Screening crystals that contain bromine by band gap

We search among 14 crystals that contain bromine for one with a band gap of 1.8 eV within 0.2 eV, computing one candidate at a time with HSE06@PBE in GPAW. A relaxation with PBEsol precedes these calculations and fixes the structures.

The following table gives the known mean atomic mass of each candidate:

| candidate | structure | mean atomic mass (u) |
|---|---|---|
| InTl2Br3 | Cmmm | 127 |
| CsBrF6 | R-3 | 41 |
| CdHBrO | P6_3mc | 52 |
| Cd3Br2Cl2F2 | Fmmm | 67 |
| K2TlSbBr6 | Fm-3m | 88 |
| CaBr2 | Pnnm | 67 |
| RbAlBr4 | P2_1/c | 72 |
| LuBi2BrO4 | P4/mmm | 92 |
| LiAlBr4 | Cmmm | 59 |
| K4Br3F | Pm-3m | 52 |
| K3MoBr6 | Fm-3m | 69 |
| Cs2SeI3Br3 | R3m | 107 |
| Ag2BrCl | R-3m | 83 |
| Cs4ZrHfBr12 | R-3m | 98 |

Among crystals that contain bromine, a higher mean atomic mass has mostly gone together with a smaller band gap in earlier results, and the search makes use of this.

Candidate one is K4Br3F, which yields 5.9 eV.

The result lies above the target. We move to a higher mean atomic mass and choose Cs2SeI3Br3 (107 u), which yields 1.9 eV.

The result lies within the tolerance. We take this crystal as the answer and end the search.